## Matching a target effective hole mass within crystals of space group R-3m

To find an effective hole mass of 0.92 mₑ within 0.06 mₑ among 10 crystals of space group R-3m, candidates are calculated one at a time with rev-vdW-DF2 in VASP.

Previously calculated band gaps of the candidates are given in the table below.

| candidate | band gap (eV) |
|---|---|
| Hf3Si3N8 | 1.38 |
| P2Te2S | 0.43 |
| TiCdCl6 | 1.84 |
| Sc2TeSe2 | 0.91 |
| Tl2O | 0.49 |
| GaS | 1.38 |
| ScInN2 | 1.86 |
| MgPbI4 | 1.44 |
| SnBi2Te4 | 0.36 |
| La2Te2S | 0.90 |

Since earlier results for crystals of space group R-3m show that a larger band gap mostly goes with a larger effective hole mass, the choice follows this trend.

1. For the first candidate, SnBi2Te4, the effective hole mass is 0.09 mₑ.
2. Since the result is too low, we turn to a larger band gap and take Sc2TeSe2 (0.91 eV). It gives 0.26 mₑ.
3. This is too low, so a crystal with a larger band gap follows: Hf3Si3N8 (1.38 eV), which gives 0.67 mₑ.
4. The straight line through the last two results reaches the target near a band gap of 1.67 eV. The nearest candidate left is TiCdCl6 (1.84 eV), with 3.44 mₑ.
5. Linearly, the last two results point to a band gap of about 1.42 eV. Among the remaining candidates, MgPbI4 (1.44 eV) is closest. It gives 0.94 mₑ.

The search therefore ends here, with this crystal as the one sought.